The question was at which strain along [100] under uniaxial stress the volume per atom of YCrO3 (Pnma) comes to 11.348 Å³, within 0.005 Å³. I answered it by calculations with PET-OMat-S in UPET 0.3.1. The calculations can only be carried out at -0.8, 0, +0.8 and +1.6 %, so the answer is limited to these settings.

The starting point was 0 %, where the result was 11.379 Å³. With the result too high, I relied on the fact that stretching a crystal usually gives it more volume. That points towards -0.8 %, which gave 11.345 Å³. As this is within the tolerance, no further runs were needed. The search took two runs in total. If one interpolates between the runs, a value of exactly 11.348 Å³ corresponds to about -0.729 %.